Among 9 crystals that contain sulfur, the aim is one with a longitudinal speed of sound of 5.2 km/s, give or take 0.1 km/s. The longitudinal speed of sound is calculated with PET-MAD-S 1.6 in UPET for one candidate after another. Each candidate's mean nearest-neighbour distance has been calculated before, and the values are listed below.

| candidate | structure | mean nearest-neighbour distance (Å) |
|---|---|---|
| Zn5CdTe5S | P3m1 | 2.5889 |
| GaInS3 | P6_3/mmc | 2.4618 |
| W2S3O3 | C2/m | 2.0032 |
| Rb2K2Se3S3 | Cm | 2.6650 |
| Cd6SeS5 | P3m1 | 2.5539 |
| Na3SI | Pm-3m | 2.8611 |
| Zn2AlAgS4 | I-42m | 2.3150 |
| Mg6AlB3S12 | Pm | 2.0886 |
| CdHgSeS | P222_1 | 2.5897 |

Among crystals that contain sulfur, a larger mean nearest-neighbour distance has mostly gone together with a lower longitudinal speed of sound in earlier results, and that pattern guides the search.

1. A calculation for Na3SI opens the search and yields 3.7 km/s.
2. Below the target, then. Next in line is GaInS3, chosen for its smaller mean nearest-neighbour distance of 2.4618 Å, and it gives 5.2 km/s.

That matches the target of 5.2 km/s, so this crystal is the one sought.